I want to find which of 10 crystals of two elements has a density of 11.241 g/cm³, within 0.300 g/cm³. I calculate the density for one candidate at a time with SevenNet-l3i5 in SevenNet 0.13.0. Known beforehand for all candidates: the mean atomic mass, as follows.

| candidate | mean atomic mass (u) |
|---|---|
| NiCu3 (Cu3Au type) | 62 |
| AlF3 (ReO3 type) | 21 |
| InP (rock salt) | 73 |
| Mn3Ge (P6_3/mmc) | 59 |
| TaSi2 (P6_422) | 79 |
| FeNi (C2/m) | 57 |
| RhPb (P6/mmm) | 155 |
| Al3Cu2 (P-3m1) | 42 |
| Zr3O2 (R-3c) | 61 |
| Cu5Pt (P-3m1) | 85 |

I go by a trend among crystals of two elements: a higher mean atomic mass usually comes with a higher density.

Starting with Mn3Ge, I get a density of 8.150 g/cm³. To bring the value up I chose Cu5Pt, whose mean atomic mass of 85 u is higher. Its result is 11.095 g/cm³. Good enough: this crystal meets the target, and it took two runs.